The minimum direct gap of SrS (rock salt) is to be brought to 2.865 eV, within 0.005 eV. The required shear strain between [001] and [110] is found by runs with PBE, done in CP2K 2026.2. Only the settings 0, +1.5, +3 and +4.5 % are available for runs.

The search is started at 0 %. The result is 2.960 eV. Too high a value was returned by the first run. That run had been made at an extreme setting. For this reason the remaining candidates all lie on one side, and +3 % is taken next. The result is 2.901 eV.

The last two runs are joined by a straight line. It meets the target at about +4.8 %. At +4.5 %, the nearest setting, 2.868 eV is found. This is within the tolerance, and the search ends.